This workflow looks for the pressure that brings the volume per atom of ScGa3N4 (P-6m2) to 11.77 Å³, with a tolerance of 0.02 Å³. The calculations use PBE in VASP. Calculations are possible at 0, 1.5, 3, 4.5 and 6 GPa. Settings in between these values are not covered.

A first run is made at 0 GPa. It gives 11.98 Å³. Because pressure lowers the volume per atom, and the value so far is too high, the workflow moves to 3 GPa. This run gives 11.76 Å³. With 11.76 Å³ at 3 GPa, the target is met, and the search ends after two runs.